Among 13 crystals that contain silicon, I look for one with a longitudinal speed of sound of 5.118 km/s, allowing 0.100 km/s either way. Each candidate is calculated separately with PBEsol in VASP.

The table below gives the mean atomic mass of each candidate, which is known in advance.

| candidate | mean atomic mass (u) |
|---|---|
| WSi2 (I4/mmm) | 80 |
| Si3Ge3N8 (R3) | 30 |
| Si7C (I-42m) | 26 |
| ZrSi (Pnma) | 60 |
| Zn2Si2As3P (C2) | 55 |
| WSi3C4 (P3m1) | 40 |
| BeAl2SiN4 (I-42m) | 18 |
| Si2GeSnO8 (Cmmm) | 31 |
| Si7C (P-43m) | 26 |
| Zr2TiSi2 (P4/mbm) | 57 |
| Si9Ge (I-4) | 33 |
| BaZn2Si2 (I4/mmm) | 65 |
| Si2GeSnO8 (P2) | 31 |

Within crystals that contain silicon, the earlier data show that a higher mean atomic mass usually means a lower longitudinal speed of sound. This guides which crystal I look at next. I start with Si7C (I-42m), whose longitudinal speed of sound comes out as 9.163 km/s. To bring the value down, I go to a crystal with a higher mean atomic mass: BaZn2Si2 (65 u). It gives 5.077 km/s. With this crystal I have found the one with 5.118 km/s, after two runs in all.